### Screening crystals of space group Cmmm for a set value of volume per atom

Which of 9 crystals of space group Cmmm has a volume per atom of 16.120 Å³, within 0.200 Å³? The volume per atom is calculated with PBE in GPAW, one candidate at a time. For all candidates, the mean atomic mass is known in advance. The values are as follows.

\begin{tabular}{lr}
\hline
candidate & mean atomic mass (u) \\
\hline
AlFe2B2 & 32.06 \\
FeRu & 78.46 \\
MnSnO4 & 39.61 \\
Ni3Pd & 70.62 \\
YRu2ReSi2 & 88.90 \\
TiSi & 37.98 \\
Ta5WC6 & 96.72 \\
Ge3SnTe4 & 105.88 \\
AgMo3 & 98.93 \\
\hline
\end{tabular}

Earlier results for crystals of space group Cmmm show that those with a higher mean atomic mass mostly have a larger volume per atom. This guides the choice.

1. Starting with Ta5WC6, the result is 11.084 Å³.
2. The value lies below the target. Next comes Ge3SnTe4, which has a higher mean atomic mass, namely 105.88 u, and gives 28.365 Å³.
3. A straight line through the last two results puts the target at a mean atomic mass of about 99.39 u. Of the remaining candidates, AgMo3 is nearest, with 98.93 u. It gives 16.208 Å³.

This crystal fulfils the condition. The search ends after three runs.